The density of states near the Fermi level of crystals of three elements and a search for a chosen value

This search asks which of 10 crystals of three elements reaches a density of states near the Fermi level of 0.553 states/eV per atom, within 0.030 states/eV per atom. We use rSCAN in Quantum ESPRESSO 7.5 and calculate one candidate at a time. Keep in mind that a different method, PBEsol, was used to relax the crystal structures before these calculations were done. For each candidate we already know the mean atomic mass, as the following table shows.

| candidate | structure | mean atomic mass (u) |
|---|---|---|
| CoPt2Si6 | P-3m1 | 68.6 |
| CoNiRu | P3m1 | 72.9 |
| CoPd2Si6 | P-3m1 | 48.9 |
| TiMoB3 | Cmcm | 35.2 |
| TaNbC2 | P-6m2 | 74.5 |
| ScTi3N4 | Cmmm | 30.6 |
| Nb4P3C | Pmmm | 59.6 |
| Mg2CuO3 | Immm | 26.7 |
| Fe2PdPt | Pmmm | 103.3 |
| Co2PdPt | Pmmm | 104.8 |

To choose among the candidates, we relied on a trend seen in earlier results for crystals of three elements: a higher mean atomic mass mostly goes with a higher density of states near the Fermi level. We begin the search with CoPd2Si6 and obtain a density of states near the Fermi level of 0.181 states/eV per atom. Since we are below the target, we look for a higher mean atomic mass. For TaNbC2 it is 74.5 u, and the result is 0.424 states/eV per atom. That is too low. The next candidate should have a higher mean atomic mass, so we choose Fe2PdPt, with 103.3 u, and obtain 0.579 states/eV per atom. This crystal is therefore the one we set out to find, with 0.553 states/eV per atom as the target, and no further candidates needed checking.